Among 11 crystals that contain germanium, we want one with a transverse speed of sound of 4.84 km/s, give or take 0.07 km/s. The calculations use PET-OMat-S in UPET and treat one candidate per run. To guide the choice, here is the mean atomic mass of every candidate, known before the search.

```
candidate,structure,mean atomic mass (u)
GePb3C2,Imm2,120
Co2Pd2SiGe,Pm,72
CeNi2SiGe,I4mm,72
Si3GeSn2,Imm2,66
Si14GeC,P-4m2,30
VW2Si5Ge,I4mm,70
Zr2SiGeS2,P-4m2,58
Ti4Nb4Si5Ge3,Pm,58
Co2Si3Ge,Pn-3m,46
Si5Ge7,P3m1,54
NiRuGe2,P2_1,76
```

In earlier results for crystals that contain germanium, the transverse speed of sound has mostly been lower where the mean atomic mass is higher, so the mean atomic mass serves as a guide for picking candidates.

The search begins with GePb3C2, whose transverse speed of sound is 1.96 km/s. Too low, so we choose a lower mean atomic mass. The next candidate is Co2Si3Ge (46 u), which gives 3.35 km/s. The target lies above this result, so the search continues with Si14GeC, which has a lower mean atomic mass of 30 u. It yields 4.86 km/s. Its result is within the tolerance, so the search stops here with this crystal as the answer.